### Selecting one of the crystals of space group I-42m by effective hole mass

I looked among 8 crystals of space group I-42m for an effective hole mass of 0.64 mₑ, within 0.03 mₑ. The effective hole mass was calculated for one candidate after another, with PBEsol in VASP.

The following table shows, for every candidate, the minimum direct gap known from earlier calculations.

```
candidate  minimum direct gap (eV)
RbAg2PS4                      1.72
BaCaHf2O6                     4.08
Zn2GaCuS4                     1.30
Hf3TiS8                       0.62
MgHfAl2O6                     2.99
Cu2HgI4                       0.60
HfCu2HgS4                     0.78
SrCaZr2O6                     3.77
```

I relied on a trend seen in earlier results for crystals of space group I-42m: where the minimum direct gap is larger, the effective hole mass is mostly larger as well. The first candidate is MgHfAl2O6, and its effective hole mass comes out as 1.07 mₑ. The result lies above the target, so the next candidate was Zn2GaCuS4, with a smaller minimum direct gap of 1.30 eV. Its result is 0.41 mₑ. A straight line through the last two results puts the target at a minimum direct gap of about 1.89 eV. Of the remaining candidates, RbAg2PS4 comes closest (1.72 eV), and it gives 0.59 mₑ. I made three runs in total and did not find the crystal I was looking for. By the rule behind the search and the values obtained, its minimum direct gap should lie between 1.72 eV and 2.99 eV. None of the candidates left untried falls in that window. The nearest value came from RbAg2PS4, with 0.59 mₑ.